**Tuning the mean nearest-neighbour distance of Al3GaO6 (R-3) by biaxial strain in the (0001) plane**

The question is at which biaxial strain in the (0001) plane the mean nearest-neighbour distance of Al3GaO6 (R-3) comes to 1.9028 Å to within 0.0020 Å. It is answered by calculations with PBE in ABINIT. No setting other than -1, 0, +1 and +2 % can be used in the runs.

Run 1, at −1 %, gives 1.8682 Å. The current result is too low. It is known that stretching a crystal usually moves its atoms apart, so the search moves to +1 %, where the value is 1.8917 Å. On a linear estimate the target lies at about +1.9 %. Of the settings available, +2 % is nearest. It gives 1.9041 Å. That lies within the tolerance, and no further runs are needed.